## Crystals of space group Amm2: picking a crystal with the desired band gap

There are 9 crystals of space group Amm2 to choose from, and the goal is a band gap of 4.2 eV within 0.1 eV. Candidates are calculated in turn with PBEsol0 in VASP 6.6.1. All geometries come from an earlier relaxation with PBE.

For each candidate the mean atomic mass is already available, as listed here.

| candidate | mean atomic mass (u) |
|---|---|
| Sn2Pb4TeSeS4 | 117 |
| KNbO3 | 36 |
| Li8SiGeO8 | 16 |
| Ba2TiSnO6 | 54 |
| Ta3SbO10 | 59 |
| Ta3VO10 | 54 |
| Li8GePbO8 | 26 |
| Li8TiGeO8 | 17 |
| Ta3NbO10 | 57 |

Among crystals of space group Amm2, a higher mean atomic mass has mostly gone with a smaller band gap in earlier results, so the next candidate is chosen accordingly.

1. The search begins with Ba2TiSnO6, which gives 4.0 eV.
2. Too low. The next candidate is KNbO3, whose mean atomic mass is lower at 36 u, and it gives 4.2 eV.

The value is acceptably close to 4.2 eV, which makes this crystal the answer.